## Screening crystals that contain iodine for a target elastic constant C12

Which of 9 crystals that contain iodine has an elastic constant C12 of 42 GPa, within 2 GPa? This was determined by calculating the elastic constant C12 of one candidate at a time in UPET 0.3.1 with PET-OMAD-S.

From earlier calculations, volume per atom is available for every candidate and is given in the table below.

\begin{tabular}{lrr}
\hline
candidate & structure & volume per atom (Å³) \\
\hline
LiIO3 & P6\_3 & 12.63 \\
Zn2PI & P-6m2 & 20.50 \\
Cu2HgI4 & I-42m & 31.88 \\
Mg2CdPI2Cl & P4/mmm & 25.75 \\
Sr2IN & R-3m & 26.02 \\
CsSnI2Br & P4/mmm & 43.19 \\
Ba2PI & R-3m & 39.01 \\
AgI & rock salt & 26.81 \\
CsSnI3 & cubic perovskite & 45.83 \\
\hline
\end{tabular}

Earlier results for crystals that contain iodine indicate that those with a larger volume per atom mostly have a lower elastic constant C12, and the choice was guided by this.

For Ba2PI, taken as the first candidate, 13 GPa is obtained. This is too low, so a crystal with a smaller volume per atom is taken next: AgI, with a volume per atom of 26.81 Å³. It gives 29 GPa. A straight line through the last two results puts the target at a volume per atom of about 16.90 Å³. Of the remaining candidates, Zn2PI comes nearest (20.50 Å³), and it gives 100 GPa. From a straight line through the two most recent results, a volume per atom of about 25.65 Å³ is expected to meet the target. Mg2CdPI2Cl, with 25.75 Å³, is nearest among those left and yields 33 GPa. No crystal meeting the criterion was identified in four runs. The required volume per atom is estimated to lie between 20.50 Å³ and 25.75 Å³, judging from the results obtained and the rule followed in the search. None of the candidates not yet computed has a value in that range. The best result was recorded for Mg2CdPI2Cl: 33 GPa.